At which thickness of a film with (10-10) faces does the band gap of PbS (P6_3mc) reach 0.73 eV, within 0.02 eV? Calculations with LDA in CP2K answer this. The crystal structures had been relaxed beforehand with PBE. Calculations can be done at 3.6, 7.1, 10.7 and 14.2 Å and at no other setting.

The search begins at 3.6 Å, with a result of 0.77 eV.

A value that is too high at the outermost setting leaves a single direction open. The search therefore continues with 10.7 Å and obtains 0.64 eV.

Since the target falls between the results at 3.6 Å and 10.7 Å, a run at 7.1 Å, which lies between the two, comes next and gives 0.72 eV.

With this value the target of 0.73 eV is met, and no further run is needed.